The density of crystals that contain manganese and the search for a target value

We look among 10 crystals that contain manganese for one with a density of 9.38 g/cm³, within 0.30 g/cm³. The density is calculated with PBEsol in VASP, one candidate after another. The mean atomic mass of each candidate is already known and is listed in the table below.

| candidate | mean atomic mass (u) |
|---|---|
| MnFe (P4/nmm) | 55.39 |
| MnRu3 (P6_3/mmc) | 89.54 |
| ScNbMnCo (P4mm) | 62.93 |
| Mn2NiIr (C2/m) | 90.20 |
| LaScMn2O6 (P-3m1) | 38.97 |
| Ba2MnZnO4 (P4/mmm) | 57.37 |
| MnNi3PdPt3 (P4mm) | 115.33 |
| MnTlCuN2 (P-4m2) | 70.18 |
| Sr2Mn2SiGe (Pmm2) | 64.31 |
| Mn2P (P-62m) | 46.95 |

To guide the choice, we rely on earlier results for crystals that contain manganese: in these, a higher mean atomic mass is mostly found together with a higher density. The first candidate is MnNi3PdPt3. Its density is 14.79 g/cm³. This is too high, so the next candidate should have a lower mean atomic mass. We take MnTlCuN2, with a mean atomic mass of 70.18 u, and obtain 7.52 g/cm³. If the value changed linearly with the mean atomic mass, the target would lie at about 81.73 u. Of the candidates still open, MnRu3 (89.54 u) is the closest, and it gives 11.77 g/cm³. At this point the search has come up empty. Read through the rule that steered the search, the results so far suggest that the crystal we want should have a mean atomic mass between 70.18 u and 89.54 u. None of the candidates we have not yet tried has a value in that window. Of all the crystals computed, MnTlCuN2 came closest, at 7.52 g/cm³.